Tuning the mean nearest-neighbour distance of CoCu2AuSn4 (P3m1) by pressure

The target is a mean nearest-neighbour distance of 2.6053 Å for CoCu2AuSn4 (P3m1), with an accepted deviation of 0.0020 Å. The required pressure is found from a series of PBE calculations in VASP. No setting other than 0, 1.5, 3 and 4.5 GPa can be used in a run.

The first run is made at 0 GPa and gives 2.6297 Å.

The next setting is 3 GPa, since the value so far is too high and pressure usually brings the atoms closer together. The run with 3 GPa returns 2.6043 Å.

The search therefore ends, the target of 2.6053 Å having been reached within the tolerance after two runs.

For a result of exactly 2.6053 Å, interpolation between the runs gives a setting of approximately 2.88 GPa.